**Screening of crystals of space group F-43m for a specified band gap**

Among 10 crystals of space group F-43m, the crystal with a band gap of 1.637 eV, within 0.200 eV, was searched for by calculating candidates individually with r2SCAN in the unnamed code. Prior calculations have established the formation energy of all the candidates, and we summarise them as follows.

\begin{tabular}{lr}
\hline
candidate & formation energy (eV/atom) \\
\hline
SnSiO4 & -2.1413 \\
LiYRhSb & -0.9296 \\
LiLuRhSb & -0.9055 \\
LiYbRhSb & -0.7628 \\
TiAlCoRu & -0.7563 \\
LiScRhSb & -0.9480 \\
SiGeO4 & -2.3039 \\
TiSiO4 & -3.0922 \\
SiPbO4 & -1.6170 \\
HfSiO4 & -3.2290 \\
\hline
\end{tabular}

For crystals of space group F-43m, previous calculations indicate that those with a higher formation energy mostly have a smaller band gap, and the next candidate was chosen on this basis.

The search started with SiGeO4, yielding 5.123 eV. The result lies above the target. The next candidate, LiYbRhSb, has a higher formation energy (-0.7628 eV/atom) and gave 0.000 eV. The result lies below the target. The next candidate, LiScRhSb, has a lower formation energy (-0.9480 eV/atom) and gave 1.000 eV. With the result below the target, the search moved to SiPbO4, whose formation energy is lower at -1.6170 eV/atom, and obtained 1.631 eV. This crystal thus satisfies the target of 1.637 eV and concludes the search.